For GaIn3S4 (Cm), the biaxial strain in the (100) plane is varied until the band gap reaches 0.888 eV, within 0.040 eV. Each value comes from r2SCAN+D3(BJ) in VASP. Settings available for runs: -2, -1, 0, +1 and +2 %. Intermediate values are not covered.

The first run, at 0 %, gives 1.285 eV. Too high, but one run alone gives no direction. A second run at +1 % gives 1.083 eV.

The last two runs, joined by a straight line, point to about +2.0 %. The closest setting we can use is +2 %, giving 0.879 eV. The result lies within the tolerance, and the search ends after three runs.